The task is to find the shear strain between [110] and [001] at which the mean nearest-neighbour distance of Sn (diamond) reaches 2.824 Å, within 0.001 Å. This is answered by calculations with PBEsol in VASP 6.6.1. Runs are possible at 0, +2.25, +4.5 and +6.75 %, and at no intermediate or other setting.

The first run, at 0 %, gives 2.832 Å. The first run, at the extreme setting, gave a value that was too high, which leaves only one direction open. The run at +2.25 % comes next and yields 2.824 Å. The result at +2.25 %, 2.824 Å, lies within the tolerance. The search therefore ends after two runs.